**Data on Na3LiS4 (P-3m1): mean nearest-neighbour distance versus biaxial strain in the (0001) plane**

The aim here is to find the biaxial strain in the (0001) plane at which the mean nearest-neighbour distance of Na3LiS4 (P-3m1) reaches 2.454 Å within 0.002 Å, using PET-MAD-S 1.6+D3(BJ) calculations in UPET. Runs are available at -2.4, -1.2, 0, +1.2 and +2.4 % and at no other settings, which means the setting in question can only be one of these.

Starting at 0 %, the calculation gives 2.476 Å. It is known that stretching a crystal usually moves its atoms apart. With the current value too high, this pointed the search toward -2.4 %, and the run there gave 2.455 Å. That is close enough to 2.454 Å to fall within the tolerance, and no further runs were needed.